## Volume per atom of HgS (zinc blende) as a function of share of Hg replaced by Pb

Task: find the share of Hg replaced by Pb that brings the volume per atom of HgS (zinc blende) to 30.3 Å³ (tolerance 0.5 Å³). Method: PET-MAD-S 1.6, program: UPET. Runs can be carried out at 0, 25, 50, 75 and 100 % and at no other setting.

At 100 %, the first run yields 36.0 Å³. The first run lies at a limit of the range, and its result is too high. Only one direction is left. The run at 75 % gives 33.1 Å³. A line through the last two points meets the target at about 51 %. The run at 50 %, the nearest setting, yields 30.6 Å³. The result lies within the tolerance, and the search stops here, after three runs.